For Ta3WN4 (Imm2), the question is which biaxial strain in the (010) plane brings the density to 15.723 g/cm³, within 0.050 g/cm³. This is answered by calculations with r2SCAN in VASP. Runs are limited to -2, -1, 0, +1 and +2 %, and no intermediate settings are available.

The first run, at 0 %, gives 15.237 g/cm³. Physically, stretching a crystal usually lowers its density. As the value so far is too low, the next run was made with −1 %, which yields 15.473 g/cm³. The last two results define a straight line that meets the target at about −2.1 %. At −2 %, the nearest setting available, the value is 15.714 g/cm³. The result is within the tolerance of the target value, so no further runs are needed.